This section identifies which of 12 crystals that contain titanium reaches a formation energy of −2.8003 eV/atom to within 0.1000 eV/atom. Each candidate is calculated in turn with PBE in VASP.

Earlier calculations give the mean nearest-neighbour distance for every candidate, as listed in the following table.

| candidate | mean nearest-neighbour distance (Å) |
|---|---|
| HfTi2Ge3O9 (P4/mmm) | 2.099 |
| Ti2SN2 (Cmc2_1) | 1.985 |
| TiNbO4 (Cmmm) | 2.006 |
| Ti3MoSi8 (P2/m) | 2.618 |
| Ba3ZrTi2O9 (Cmmm) | 2.177 |
| Ti3Al2Cu (P2/m) | 2.713 |
| TiTaCN (R3m) | 2.170 |
| Hf2TiWSi8 (C222) | 2.572 |
| CaZrTiPbO6 (F-43m) | 2.154 |
| LaYTi2O6 (Pm) | 2.060 |
| HfTiV2S8 (Cmm2) | 2.344 |
| ScTiO3 (R-3c) | 2.024 |

Earlier results for crystals that contain titanium link a larger mean nearest-neighbour distance to a higher formation energy in most cases, and the candidates are chosen accordingly. For ScTiO3, the first candidate, the formation energy comes out as −3.0314 eV/atom. To raise the result, we select LaYTi2O6, with a larger mean nearest-neighbour distance of 2.060 Å. Its value is −3.0409 eV/atom. Contrary to the rule of thumb, LaYTi2O6 moved the result away from the target. The mean nearest-neighbour distance thus does not determine the outcome alone, and the search goes on. Being below the target, the result calls for a larger mean nearest-neighbour distance. The next candidate, CaZrTiPbO6 at 2.154 Å, gives −2.7503 eV/atom. This matches the target of −2.8003 eV/atom, so the search ends with this crystal.